Worked example: tuning the density of In2CdO4 (spinel) through the share of In replaced by Ga

Using the unnamed code and PBE, we search for the share of In replaced by Ga at which In2CdO4 (spinel) reaches a density of 6.674 g/cm³ within 0.020 g/cm³. Calculations are available only at the following settings: 0, 25, 50, 75 and 100 %.

We begin at 50 % and obtain 6.529 g/cm³. This is too low. With one point we cannot tell which way to go, so a second run is made at 75 %. It gives 6.433 g/cm³. Reversing direction to 25 % gives 6.606 g/cm³. From a linear estimate based on the last two results, the target lies near 5 %. At 0 %, the closest setting, the result is 6.671 g/cm³. Here the result meets the target within the tolerance, and the search is complete after four runs.